At which biaxial strain in the (10-10) plane does the strain normal to the plane of MgCo6Ge6 (P6/mmm) come to -0.3 %, within 0.1 %? Calculations with PBE in the unnamed code answer this. No values are stored for settings other than -1, -0.5, +0.5 and +1 %.

Starting at -1 % gives a value of 0.6 %. So far the result is too high, and a crystal that is stretched in a plane usually gets thinner across it. This points to -0.5 % as the next setting. It gives 0.3 %. A straight line through the last two runs reaches the target at about +0.50 %. The nearest available setting is +0.5 %, which gives -0.3 %. That result is close enough to -0.3 %, and the search stops after three runs.